## The biaxial strain in the (0001) plane at which AlGaO3 (R3m) reaches a given density

We seek the biaxial strain in the (0001) plane at which AlGaO3 (R3m) has a density of 4.85 g/cm³, to within 0.01 g/cm³, and determine it with TPSS calculations in VASP. We are restricted to the settings -2, -1, 0, +1 and +2 %, since these are the only ones for which calculations can be run.

Starting at +1 %, we find 4.82 g/cm³. It helps here to recall that stretching a crystal usually lowers its density. The value obtained so far is too low, so the next run uses −1 %, on the side this indicates, and yields 4.96 g/cm³. The results at −1 % and +1 % now bracket the target. A run at 0 %, between them, gives 4.89 g/cm³. The available settings do not allow the target of 4.85 g/cm³ to be met within the tolerance. The two neighbouring settings 0 % and +1 % bracket it, and +1 % comes nearer, with 4.82 g/cm³. A straight line between their results meets the target at about +0.6 %.